Finding the biaxial strain in the (110) plane that gives AlRu (CsCl type) a chosen volume per atom

Here the volume per atom of AlRu (CsCl type) should come out at 13.62 Å³, within 0.03 Å³. The unknown is the biaxial strain in the (110) plane. We search for it with vdW-DF3-opt2 runs in Quantum ESPRESSO 7.5. Runs are only possible at -1.5, -0.75, 0, +0.75 and +1.5 %.

At 0 %, the starting point, the value is 13.35 Å³. So far the value is too low. Since stretching a crystal usually gives it more volume, the search moves to +0.75 %. The result is 13.48 Å³. Fit a straight line to the last two points. It meets the target at about +1.56 %. So the next run is at +1.5 %, the nearest setting, and gives 13.61 Å³. This meets the target of 13.62 Å³. We stop here.